Which of these 11 crystals of space group Cm has a minimum direct gap of 2.27 eV, within 0.07 eV? The minimum direct gap is calculated for one candidate at a time with r2SCAN in GPAW 26.7.0.

We have the formation energy for all candidates from earlier calculations. They are listed here.

| candidate | formation energy (eV/atom) |
|---|---|
| AlGa4InSb6 | −0.240 |
| Si2GeC5 | 0.247 |
| AlGa2As3 | −0.513 |
| Mg3Zn3Se5S | −1.158 |
| ZnBeHgTe3 | −0.403 |
| Ge6TeSe5 | −0.147 |
| Al8In2Sb5P5 | −0.407 |
| Al4In2As3P3 | −0.572 |
| Sc4AsN3 | −1.632 |
| Ge7Te3Se3S | −0.092 |
| Sc5InN6 | −1.715 |

Earlier results for crystals of space group Cm show that those with a higher formation energy mostly have a smaller minimum direct gap. We use this to choose the next candidate. The first candidate is Al4In2As3P3. Its minimum direct gap comes out at 2.11 eV. That is below the target. A crystal with a lower formation energy should help, so Sc4AsN3 (−1.632 eV/atom) is next, giving 1.76 eV. Against the rule of thumb, Sc4AsN3 ends up further from the target. The formation energy is not the only thing that matters here. Since the result is too low, we turn to Sc5InN6, which has a lower formation energy (−1.715 eV/atom). It gives 2.29 eV. Found it after three runs. The search ends.